**Reaching a chosen effective electron mass in Si4GeSnN8 (Pm) by adjusting biaxial strain in the (001) plane**

Calculations with PBE in VASP are used to determine the biaxial strain in the (001) plane at which the effective electron mass of Si4GeSnN8 (Pm) comes to 0.44 mₑ, within a tolerance of 0.01 mₑ. For this question we are restricted to runs at -1.5, 0, +1.5 and +3 %.

The search opens with a run at +3 %, and the result is 0.37 mₑ.

With the first setting at the end of the range giving a value that is too low, there is only one direction left in which to look. The search therefore continues with 0 %, which yields 0.44 mₑ. That is within the tolerance around the target of 0.44 mₑ, which brings the search to an end.